Calculations with MACE-MPA-0+D3(BJ) in MACE are used to find the biaxial strain in the (001) plane at which the density of Ti2Si2SN4O (Cm) comes to 3.36 g/cm³, within 0.01 g/cm³. Runs are possible at -1.5, -1, -0.5 and 0 % and at no other settings.

A first run was made at 0 %, giving 3.27 g/cm³. The value obtained so far is too low. Since stretching a crystal usually lowers its density, the next run is made with -0.5 %, which gives 3.30 g/cm³. A linear estimate from the last two runs places the target near -1.50 %. The closest available setting is -1.5 %, where 3.36 g/cm³ was obtained. This agrees with the target of 3.36 g/cm³ within the tolerance. The search is therefore completed, after three runs.

All completed runs are given in the following table, listed in the order in which they were made.

| strain (%) | density (g/cm³) |
|---|---|
| 0 | 3.27 |
| -0.5 | 3.30 |
| -1.5 | 3.36 |